## A screen of crystals of space group R-3m by volume per atom

The question here is which of 12 crystals of space group R-3m reaches a volume per atom of 13.054 Å³, within 0.900 Å³. Candidates are calculated one after the other with PET-MAD-S 1.6+D3(BJ), using UPET 0.3.1. Below, the candidates are listed with their mean atomic mass, which did not need to be calculated for the search.

| candidate | mean atomic mass (u) |
|---|---|
| SnS2 | 60.9 |
| Sb2Se3 | 96.1 |
| La2SeCl2F2 | 66.5 |
| RbYF4 | 41.7 |
| BS | 21.4 |
| CdI2 | 122.1 |
| NaYF4 | 31.3 |
| Bi2Te2Se | 150.4 |
| CsYF4 | 49.6 |
| KYF4 | 34.0 |
| KCoO2 | 32.5 |
| Zr3Hf2O10 | 52.7 |

The choice of candidates is guided by earlier results for crystals of space group R-3m. In these, a higher mean atomic mass has mostly come with a larger volume per atom. The search starts with SnS2, whose volume per atom turns out to be 22.928 Å³. That is above the target. The next candidate therefore has a lower mean atomic mass: BS, at 21.4 u, which gives 13.488 Å³. The search stops here, since this crystal is the one that was looked for.